The task is to find the biaxial strain in its plane at which MnPTe3 (single layer) has a density of states near the Fermi level of 0.78 states/eV per atom, within 0.01 states/eV per atom, using LDA calculations in Quantum ESPRESSO 7.5. Here the choice is restricted: a run can be set up at -3, -1.5, 0, +1.5 and +3 %, but nowhere else.

A first calculation is made at 0 %. It returns 0.85 states/eV per atom. That is too high, and one run does not show which way to go, so a second run is made at +1.5 %. It gives 0.88 states/eV per atom. The last two points, joined by a straight line, suggest about -3.5 %. Taking the nearest setting, -3 %, the result is 0.79 states/eV per atom. That meets the target: at -3 %, the value is 0.79 states/eV per atom, after three runs in all.

Laid out in order, the runs described above look like this.

```
strain (%)  DOS within 0.2 eV of the Fermi level (states/eV per atom)
0                                                                0.85
1.5                                                              0.88
-3                                                               0.79
```